The share of Ag replaced by Na that gives AlAg2BS4 (I-4) a chosen refractive index at 589 nm

At which share of Ag replaced by Na does the refractive index at 589 nm of AlAg2BS4 (I-4) come to 2.88, within 0.03? Calculations with PBEsol in VASP 6.6.1 answer this. Only the settings 0, 25, 50, 75 and 100 % are available for this search.

At 75 %, the first calculation gives 2.58. The value is too low, and a single run gives no direction, so the next run uses 100 %. It yields 2.42.

A straight line through the last two runs reaches the target at about 28 %. The nearest available setting is 25 %, and it gives 2.86. The value falls within the tolerance of the target, which ends the search.